For MoSeS (Pnma), the aim is an ionisation energy of 5.801 eV within 0.020 eV, reached by varying the number of layers. The runs use r2SCAN+D3(BJ) in the unnamed plane-wave code. Runs can be carried out at 1, 2, 3 and 4 layers, and at no other setting.

The first run, at 4 layers, gives 5.305 eV. The value from the first run, made at the end of the available range, is too low. The search accordingly moves to the settings that remain on one side, beginning with 3 layers, which gives 5.337 eV. The last step did not go far enough, so 2 layers follows, with a result of 5.439 eV. Because the previous step fell short, the setting is advanced to 1 layer. The result is 5.803 eV. This satisfies the tolerance, which concludes the search.